For 13 crystals of space group Pm that contain selenium, the task is to find one whose band gap equals 0.5 eV within 0.1 eV, by calculating the band gap of single candidates in GPAW with PBEsol. The candidates and their previously known mean atomic masses are as follows.

| candidate | mean atomic mass (u) |
|---|---|
| MgCd3Se2S2 | 73 |
| TaWTe3Se | 138 |
| Cd4Te3Se | 114 |
| Mg2Zn2TeSe3 | 68 |
| Cd6HgPbSe8 | 107 |
| Pb4TeSeS2 | 137 |
| MgCd5Se3S3 | 77 |
| Al2GaInSe2S4 | 52 |
| Hg2Pb2Te3Se | 160 |
| Be3CdTe2Se2 | 69 |
| Zn2Cd2TeSe3 | 90 |
| Sb4SeS3I4 | 97 |
| HgSnPb2Te3Se | 149 |

The choice of candidates is guided by earlier results for crystals of space group Pm that contain selenium, in which a higher mean atomic mass mostly goes with a smaller band gap.

Be3CdTe2Se2 was calculated first and yielded 1.6 eV. Since the value was above the target, TaWTe3Se was tried next, with a higher mean atomic mass of 138 u. The result was 0.0 eV. Joining the last two results by a straight line, the target corresponds to a mean atomic mass of approximately 116 u. The calculation for Cd4Te3Se, the nearest remaining candidate at 114 u, gave 0.4 eV. The value falls within the tolerance, so the search was stopped at this crystal.